At which biaxial strain in the (001) plane does the minimum optical phonon frequency of HfO2 (P4_2/nmc) reach 110.7 cm⁻¹? We allow a tolerance of 1.0 cm⁻¹ and find the answer with PBEsol calculations in VASP 6.6.1. Before we look for an answer, keep in mind that calculations can only be run at a fixed set of settings, namely -3.6, -2.4, -1.2 and 0 %.

To start, we run the calculation at -3.6 %. It gives 119.5 cm⁻¹. A value that is too high at an extreme setting narrows the search a good deal: only the settings on one side are left. Following this, we move on to -1.2 %. The calculation gives 110.2 cm⁻¹. That result lies within the tolerance, and we can stop here. The search took two runs. Interpolating between our results, we find that the value would be exactly 110.7 cm⁻¹ at about -1.33 %.